Mean nearest-neighbour distance of InAlN2 (Pna2_1) as a function of strain along [010] under uniaxial stress

Calculations in MACE 0.3.16 with MACE-MPA-0 are used here. They should find the strain along [010] under uniaxial stress at which InAlN2 (Pna2_1) reaches a mean nearest-neighbour distance of 1.967 Å, within 0.001 Å. Only a limited set of settings is available. It consists of -1, 0, +1 and +2 %.

Run one is at -1 %. It yields 1.964 Å. We know that stretching a crystal usually moves its atoms apart. The current value is too low. This points to 0 % as the next setting. The result is 1.967 Å. The result matches 1.967 Å within the tolerance. We stop here.